We look for the strain along [111] under uniaxial stress that brings the transverse strain of AlAs (zinc blende) to 0.42 %, allowing a deviation of 0.04 %. The runs are GFN1-xTB calculations carried out in tblite. Calculations are available only at -1.5, -0.75, +0.75 and +1.5 %, so the answer has to be chosen from among these settings.

The search opens with a run at +0.75 %, which gives -0.20 %.

The result up to now is too low. It is known that a crystal that is stretched in one direction usually shrinks across it, so the setting should be changed in that sense, and we therefore try -0.75 %, obtaining 0.21 %.

Drawing a straight line through the last two results, we expect the target near -1.52 %. We therefore run at -1.5 %, the closest available setting, and obtain 0.41 %.

The result agrees with 0.42 % to within the tolerance, and no further runs are needed.

For reference, all of these runs are collected in the following table in the order they were made.

```
strain (%)	transverse strain (%)
0.75	-0.20
-0.75	0.21
-1.5	0.41
```